The target is a lattice parameter c of 9.087 Å for ZrGa3 (I4/mmm), with a tolerance of 0.006 Å. We vary the share of Ga replaced by Al and calculate each setting with r2SCAN in VASP. Keep in mind that calculations can be run only at 0, 3.7, 6.67 and 16.67 %, so the answer has to be one of these settings.

At 3.7 %, the first calculation gives 9.098 Å. This is too high, and one run does not tell us which way to go, so a second run is made at 16.67 %. It gives 9.009 Å. A straight line through the last two runs reaches the target at about 5.3 %. The nearest available setting is 6.67 %, which gives 9.068 Å. This search finds no suitable setting. The results for 3.7 % and 6.67 % lie on opposite sides of 9.087 Å, and neither is within the tolerance. The nearer is 3.7 %, at 9.098 Å. If the result changes linearly between them, the target corresponds to about 4.8 %.